Sought: the pressure that gives HfCo5NiGe6 (Cmm2) a lattice parameter b of 8.7159 Å, within 0.0100 Å. All runs were made with MACE-MPA-0 in MACE 0.3.16. No settings other than 0, 5, 10 and 15 GPa were considered in the calculations.

The first run, at 15 GPa, gives 8.5670 Å. The next run used 10 GPa, which gave 8.6369 Å. This setting was chosen on the side indicated by physics, since pressure usually shortens the lattice parameters and the preceding value was too low. A straight line through the last two runs reaches the target at about 4.3 GPa. The nearest available setting is 5 GPa, which gives 8.7147 Å. This meets the target: at 5 GPa, 8.7147 Å is obtained. In total, three runs were made.

A complete record of the runs, arranged in the order in which they were made, is given in the table below.

| pressure (GPa) | b (Å) |
|---|---|
| 15 | 8.5670 |
| 10 | 8.6369 |
| 5 | 8.7147 |